Which of these 9 crystals that contain tellurium has a mean nearest-neighbour distance of 2.6801 Å, within 0.0090 Å? We calculate the mean nearest-neighbour distance one candidate at a time, using LDA in GPAW. The search starts from the known mean atomic mass of each crystal, listed here.

| candidate | structure | mean atomic mass (u) |
|---|---|---|
| Cd4Te3S | P-43m | 108.1 |
| TeSe2 | C2 | 95.2 |
| ZnHgTeS | Pmm2 | 106.4 |
| Cd4Te3Se | P-43m | 113.9 |
| GaFeAg2Te4 | I-4 | 106.5 |
| TlBiTe2 | R-3m | 167.1 |
| WMoTeS3 | P3m1 | 83.9 |
| NbWTeSe3 | P3m1 | 106.9 |
| InCuTe2 | P-4m2 | 108.4 |

Earlier results for crystals that contain tellurium show that a higher mean atomic mass mostly goes with a larger mean nearest-neighbour distance. This guides the choice.

Cd4Te3S is calculated first and gives 2.6186 Å. Too low. We choose InCuTe2, with a higher mean atomic mass of 108.4 u. It gives 2.5869 Å. The result for InCuTe2 moved away from the target, against the rule of thumb. The mean atomic mass does not decide alone. The search continues. As the result falls short of the target, the search turns to a crystal with a higher mean atomic mass, namely Cd4Te3Se (113.9 u), and obtains 2.6779 Å. That matches the target of 2.6801 Å. This is the crystal sought.